The question was at which biaxial strain in the (001) plane the mean nearest-neighbour distance of Si3N4 (I-43d) reaches 1.761 Å, to within 0.001 Å. I've tried to answer it with PBEsol calculations in SIESTA. We can run at 0, +1, +2 and +3 %, but not at anything in between or beyond those.

The first run, at 0 %, gave 1.753 Å. So far the value had come out too low. As stretching a crystal usually moves its atoms apart, the sensible next step was +1 %, and that run gave 1.757 Å. A linear estimate from the last two points puts the target at roughly +2.0 %, so the next run was at +2 %, the closest available setting, giving 1.762 Å. That falls within the tolerance, so no further runs were needed.

Below is a summary of each run mentioned above, kept in the order I ran them.

| strain (%) | mean nearest-neighbour distance (Å) |
|---|---|
| 0 | 1.753 |
| 1 | 1.757 |
| 2 | 1.762 |